**Finding the shear strain between [001] and [010] that gives BaHf2PbO6 (Pmm2) the wanted minimum optical phonon frequency**

We looked for the shear strain between [001] and [010] at which the minimum optical phonon frequency of BaHf2PbO6 (Pmm2) comes to 43.50 cm⁻¹, give or take 0.40 cm⁻¹. All runs were done with PBEsol in VASP. The available runs cover 0, +2.25, +4.5 and +6.75 %, and nothing in between or beyond.

At +2.25 %, the first result is 36.41 cm⁻¹. That is too low, and one run doesn't show which way to go, so a second run follows at +4.5 %. It gives 38.80 cm⁻¹. That moved toward the target but fell short, so we continue to +6.75 % and get 43.49 cm⁻¹. This hits the target. The setting is +6.75 %, with a value of 43.49 cm⁻¹, found in three runs.